## Finding a chosen shear modulus among crystals of space group Cmm2

Here the question is which of 12 crystals of space group Cmm2 gives a shear modulus of 24.16 GPa. A deviation of 3.00 GPa is allowed. The shear modulus is calculated candidate by candidate, using SevenNet-0+D3(BJ) in SevenNet.

The table below shows the formation energy for each candidate. These values come from earlier calculations.

| candidate | formation energy (eV/atom) |
|---|---|
| Zr2SiSnO8 | -2.73 |
| Hf2GeSnO8 | -2.65 |
| Ba3Ti2SnO9 | -2.94 |
| ZnGa2Se2S2 | -0.73 |
| ZrSi2GeO8 | -2.53 |
| Zr2SnPbO8 | -2.34 |
| Ba3HfTi2O9 | -3.32 |
| ZrSn2PbO8 | -1.95 |
| ZnAl2Se2S2 | -0.96 |
| Ti2SiSnO8 | -2.62 |
| Zn2CdHgTe2Se2 | -0.40 |
| SiSnPb2O8 | -1.51 |

The choice is guided by earlier results. In crystals of space group Cmm2, the formation energy and the shear modulus mostly move in opposite directions. A higher formation energy points to a lower shear modulus.

1. First comes Ti2SiSnO8. Its result is 105.75 GPa.
2. The value is too high. The next crystal, Zn2CdHgTe2Se2, has a higher formation energy: -0.40 eV/atom. It gives 11.72 GPa.
3. The last two results define a straight line. That line meets the target at a formation energy near -0.69 eV/atom. So ZnGa2Se2S2 is next, at -0.73 eV/atom. It yields 22.99 GPa.

The search ends here. This crystal is the one sought.